# Selection by minimum direct gap from crystals that contain magnesium

Target: minimum direct gap of 2.5 eV (tolerance 0.1 eV). Candidates: 13 crystals that contain magnesium. Method: r2SCAN, VASP, one candidate per run. Crystal structures were relaxed with PBEsol before these calculations. The candidates and their known mean atomic mass:

```
candidate  structure  mean atomic mass (u)
Mg3CdS4        P-6m2                 39.20
MgGeN2          R-3m                 31.24
MgCd4O5        I-4m2                 55.39
MgZn2O3       Cmc2_1                 33.84
MgAl2S4       spinel                 29.50
CaMg2BiAs       P3m1                 74.52
Mg4ZnCdO6      P-3m1                 30.92
Mg2ZrTiO6       I4/m                 28.37
Li2MgGeO4       C2/m                 21.85
MgPbSe2         R-3m                 97.36
MgSiAs2        I-42d                 50.56
Mg2ScNbO6       Pmm2                 28.25
Mg2Te3O8        C2/c                 43.03
```

Among crystals that contain magnesium, a higher mean atomic mass has mostly gone with a smaller minimum direct gap in earlier results, and the search uses this. The first candidate is MgPbSe2. Its minimum direct gap is 1.4 eV. Below target. A candidate with a lower mean atomic mass is taken: CaMg2BiAs, mean atomic mass = 74.52 u, giving 1.1 eV. For CaMg2BiAs, the deviation from the target increased despite the trend in mean atomic mass. The rule of thumb does not hold in every case. Since the value is below the target, MgSiAs2 is chosen for its lower mean atomic mass (50.56 u). Result: 1.5 eV. This is too low, so a crystal with a lower mean atomic mass is next: MgGeN2, with 31.24 u. It gives 3.4 eV. Linear estimate from the last two results: mean atomic mass ≈ 40.39 u. Nearest remaining candidate: Mg3CdS4 (39.20 u), result 2.5 eV. The result matches 2.5 eV, so this crystal is the one sought. The search ends after five runs.